This section describes a search among 12 films that contain nitrogen for a minimum direct gap of 1.9 eV, within a tolerance of 0.1 eV. Each candidate was calculated in turn with r2SCAN as implemented in VASP.

Earlier calculations give the mean nearest-neighbour distance of every candidate. These values are collected in the table below.

\begin{tabular}{lrrr}
\hline
candidate & crystal structure & film & mean nearest-neighbour distance (Å) \\
\hline
Ti2N2O(010) & Cc & 5.1 Å & 1.87 \\
BaCSNCl(010) & P2\_1/m & 9.3 Å & 1.96 \\
AlN(110) & zinc blende & 4.7 Å & 1.82 \\
CuPN2(110) & I-42d & 6.2 Å & 1.70 \\
AlGaPN(11-20) & P3m1 & 8.7 Å & 2.00 \\
Sc3AlInN5(010) & Imm2 & 9.0 Å & 2.16 \\
Ge2SiN4(010) & P2\_1/m & 7.6 Å & 1.74 \\
KCSN(010) & Pbcm & 6.6 Å & 1.69 \\
Si2GeN4(010) & P2\_1/m & 4.4 Å & 1.69 \\
Al2AsN(010) & Cm & 7.1 Å & 1.98 \\
KNO3(11-20) & R3m & 5.5 Å & 1.55 \\
Sc2AlN3(001) & I4/mmm & 19.6 Å & 2.07 \\
\hline
\end{tabular}

In earlier results for films that contain nitrogen, the mean nearest-neighbour distance and the minimum direct gap mostly move in opposite directions, so that a larger mean nearest-neighbour distance goes with a smaller minimum direct gap. We use this to pick candidates.

The search begins with Al2AsN(010). Its minimum direct gap is 0.9 eV. Too low a value calls for a smaller mean nearest-neighbour distance. The next candidate is Ti2N2O(010), at 1.87 Å, and it gives 1.9 eV. That matches the target of 1.9 eV, so this is the crystal sought, found after two runs.